We look for the share of Te replaced by Se that gives W3MoTe8 (Pm) a volume per atom of 24.34 Å³, within 0.10 Å³, using PBE+D3(BJ) calculations in VASP. For this exercise, the available settings are limited to 0, 12.5, 62.5, 75 and 100 %.

Starting at 100 %, the result is 20.35 Å³. Since the starting setting was an extreme one and its result came out too low, the search can only move in one direction. Trying 75 % gives 21.64 Å³. Next, a linear estimate from the last two runs gives about 23 %, so the run is made at 12.5 %. It gives 24.02 Å³. From a linear estimate based on the last two runs, the target lies near 4 %. The closest setting we can use is 0 %, giving 24.62 Å³. In the end, neither 0 % nor 12.5 % gives a result within the tolerance, although 24.34 Å³ lies between their results and the two settings are neighbours. The closer one is 0 %, at 24.62 Å³. A straight line through both results hits the target near 6 %.